Which of 15 crystals that contain carbon had a shear modulus of 144.7 GPa, within 6.0 GPa? We calculated one candidate after another with PET-MAD-S 1.6 in UPET. Each candidate's volume per atom, taken from earlier calculations, is given in the table.

| candidate | structure | volume per atom (Å³) |
|---|---|---|
| TaMo3C4 | Pm-3m | 10.58 |
| WC | wurtzite | 12.54 |
| Hf2Ta2WC5 | Imm2 | 11.38 |
| ZrGeSn3C3 | R3m | 18.90 |
| Hf4CN2 | I-4m2 | 13.51 |
| V2GaC | R-3m | 11.87 |
| Nb3VC2N2 | P-6m2 | 12.29 |
| Ti5C2N3 | C2/m | 9.82 |
| CaP2C | R-3m | 26.77 |
| Zr3HfNbC3N2 | Imm2 | 12.28 |
| Ca2AuC | Cmcm | 20.87 |
| TaNb2CN2 | P3m1 | 11.11 |
| TaNbVCN2 | Amm2 | 10.89 |
| TiWSiC | R3m | 12.88 |
| TiVC | R3m | 11.99 |

Earlier results for crystals that contain carbon showed that those with a larger volume per atom mostly had a lower shear modulus, and this guided the choice.

We started with TaNb2CN2, which gave 185.0 GPa. The value exceeded the target, so we moved to a larger volume per atom and took Hf4CN2 (13.51 Å³), which gave 146.8 GPa. This was the crystal being looked for, and the search ended there.